Matching a set shear modulus among crystals that contain nitrogen

Among 11 crystals that contain nitrogen, the search looks for a shear modulus of 156.1 GPa, within 4.0 GPa. Each candidate is calculated in turn with PET-OMAD-S in UPET. Candidates and their formation energy, known from earlier calculations:

| candidate | formation energy (eV/atom) |
|---|---|
| HfTiSi4N8 (Pm) | -1.231 |
| Zr5Hf3C2N6 (Pm) | -1.745 |
| YSc2AlN4 (C2/m) | -1.705 |
| Mg2GeSnN4 (Pc) | -0.567 |
| Zn2PbN2 (P-3m1) | 0.258 |
| LuInN2 (P3m1) | -0.715 |
| YAlGaN3 (C2/m) | -1.003 |
| ZrHfTiN3 (I4mm) | -1.926 |
| NbN (rock salt) | -1.183 |
| HfTi4N5 (R-3m) | -1.941 |
| Hf4Ti3N7 (C2/m) | -1.931 |

Among crystals that contain nitrogen, a higher formation energy has mostly gone with a lower shear modulus in earlier results, and the choice follows this. Zr5Hf3C2N6 is run first and yields 145.8 GPa. Too low. Next comes ZrHfTiN3, with a lower formation energy of -1.926 eV/atom, giving 148.8 GPa. Below the target. A lower formation energy is tried with HfTi4N5 (-1.941 eV/atom), which gives 158.8 GPa. That matches the target of 156.1 GPa, so this is the crystal sought. The search ends after three runs.